The aim is to find, among 13 crystals of two elements, a crystal whose Debye temperature is 267.89 K within 20.00 K. We calculate one candidate after another, using PBEsol in the unnamed plane-wave code. Earlier calculations provide the volume per atom of every candidate. We collect them in the following table.

```
candidate        volume per atom (Å³)
LiHf2 (I4/mmm)                 20.354
Si2Sn (Cm)                     24.320
InNi3 (I4/mmm)                 12.465
Pt2B (Pnnm)                    12.870
Rh2Ru (Immm)                   13.430
Y2Se3 (Immm)                   28.252
NbMo (P4/mmm)                  16.315
LiPt8 (I4/mmm)                 14.576
TaW3 (Cmmm)                    16.087
NbSi2 (I4/mmm)                 14.482
MoP (NiAs type)                14.134
MoB2 (P6/mmm)                   8.624
Ti3Ag5 (Amm2)                  16.542
```

For crystals of two elements, earlier results suggest that the Debye temperature is mostly lower where the volume per atom is larger. We let this guide the search. The first candidate is InNi3, and its Debye temperature comes out as 351.62 K. Too high, so we move to a larger volume per atom and try LiPt8 (14.576 Å³). Its result is 307.69 K. A straight line through the last two results puts the target at a volume per atom of about 16.489 Å³. Of the candidates left, Ti3Ag5 comes nearest (16.542 Å³), and it gives 273.36 K. With this result inside the tolerance, the search has found its crystal after three runs.